## Finding the right biaxial strain in the (11-20) plane for a chosen mean nearest-neighbour distance in La2O3 (P-3m1)

At which biaxial strain in the (11-20) plane does the mean nearest-neighbour distance of La2O3 (P-3m1) reach 2.448 Å, within 0.003 Å? Calculations with PBE in CP2K can answer this. Runs were possible at a fixed set of settings only. These were -4.5, -3, -1.5 and 0 %.

The first run is at 0 %. It gives 2.454 Å.

It is known that stretching a crystal usually moves its atoms apart. With the value too high, the search turns to −1.5 %. The result there is 2.438 Å. So the search stops here. The results for −1.5 % and 0 %, which are neighbours, enclose 2.448 Å. Still, neither is within the tolerance. The closer result belongs to 0 %: 2.454 Å. A straight line between the two would meet the target at about −0.6 %.